Finding the strain along [0001] under uniaxial stress that gives Zn3Cd2Se2S3 (R3m) a prescribed band gap

The band gap of Zn3Cd2Se2S3 (R3m) is to be brought to 0.99 eV, with a tolerance of 0.01 eV, by varying the strain along [0001] under uniaxial stress. All values are obtained from PBEsol calculations in Quantum ESPRESSO. Calculations can be carried out at the following settings only: -3, -1.5, 0, +1.5 and +3 %.

First, the calculation is carried out at −3 %. The result is 1.27 eV.

At the first setting, which lies at one end of those available, the value is too high. It follows that the next candidate is −1.5 %. This run gives 1.22 eV.

The last step went in the right direction but not far enough, so the setting is moved further, to 0 %. This gives 1.15 eV.

A straight-line estimate from the last two runs gives approximately +3.4 %. The nearest possible setting, +3 %, is taken, and a value of 0.99 eV results.

The target of 0.99 eV is thus met within the tolerance, and the search is complete after four runs.